Pressure needed to reach a target bulk modulus in GaN (wurtzite)

The task is to find the pressure at which GaN (wurtzite) has a bulk modulus of 216 GPa, to within 1 GPa. The calculations use PBEsol in Quantum ESPRESSO. The runs were limited to 0, 1.5, 3, 4.5 and 6 GPa, and any answer has to be chosen from among these settings.

The first run, at 1.5 GPa, gives 196 GPa. The value falls short of the target, but from one run the direction cannot be known. A second run at 4.5 GPa gives 210 GPa. From the last two runs, a linear estimate places the target at roughly 5.8 GPa. The next run is at 6 GPa, the closest available setting, and yields 216 GPa. Since this lies within the tolerance, the search is finished.